## A search among films that contain oxygen for a given work function

We calculate the work function of 12 films that contain oxygen one after the other with PBE in the unnamed code, until a value lies within 0.100 eV of 4.128 eV.

Earlier calculations already provide the mean nearest-neighbour distance for each candidate. These values are:

```json
[
  {"candidate": "Cu3SeO2(101)", "crystal structure": "–", "film": "8 Å, Se at the surface", "mean nearest-neighbour distance (Å)": 1.99},
  {"candidate": "Mg2CdO3(10-10)", "crystal structure": "P-3m1", "film": "8.1 Å", "mean nearest-neighbour distance (Å)": 2.01},
  {"candidate": "TiVO4(100)", "crystal structure": "Pmn2_1", "film": "5.8 Å", "mean nearest-neighbour distance (Å)": 1.77},
  {"candidate": "Sr4As2O(100)", "crystal structure": "I4/mmm", "film": "12.2 Å", "mean nearest-neighbour distance (Å)": 2.74},
  {"candidate": "IrO2(100)", "crystal structure": "rutile", "film": "4.5 Å", "mean nearest-neighbour distance (Å)": 1.96},
  {"candidate": "Ir2SeO3(100)", "crystal structure": "–", "film": "9 Å, Se at the surface", "mean nearest-neighbour distance (Å)": 2.03},
  {"candidate": "FeO(101)", "crystal structure": "P4_2/mmc", "film": "9.9 Å", "mean nearest-neighbour distance (Å)": 1.89},
  {"candidate": "WO2(100)", "crystal structure": "rutile", "film": "7.5 Å", "mean nearest-neighbour distance (Å)": 1.95},
  {"candidate": "Ag2O(10-10)", "crystal structure": "CdI2 type", "film": "11.1 Å", "mean nearest-neighbour distance (Å)": 2.25},
  {"candidate": "RuWO4(100)", "crystal structure": "–", "film": "10 Å, O at the surface", "mean nearest-neighbour distance (Å)": 1.93},
  {"candidate": "Ba2PdO3(100)", "crystal structure": "Immm", "film": "9.7 Å", "mean nearest-neighbour distance (Å)": 2.21},
  {"candidate": "MgCuO3(0001)", "crystal structure": "R-3", "film": "13.7 Å", "mean nearest-neighbour distance (Å)": 1.94}
]
```

The search draws on a trend seen earlier for films that contain oxygen: a larger mean nearest-neighbour distance mostly comes with a smaller work function.

1. The first candidate is MgCuO3(0001), with a work function of 7.148 eV.
2. Above target, so the search moves to Ag2O(10-10), with a larger mean nearest-neighbour distance (2.25 Å), and obtains 5.150 eV.
3. The result exceeds the target. Moving to a larger mean nearest-neighbour distance, we take Sr4As2O(100) (2.74 Å), which gives 2.816 eV.

No untried candidate has a mean nearest-neighbour distance between 2.25 Å and 2.74 Å, the range that the results and the search rule point to. The search therefore ends without a result after three runs. The closest computed value was Ag2O(10-10)'s, 5.150 eV.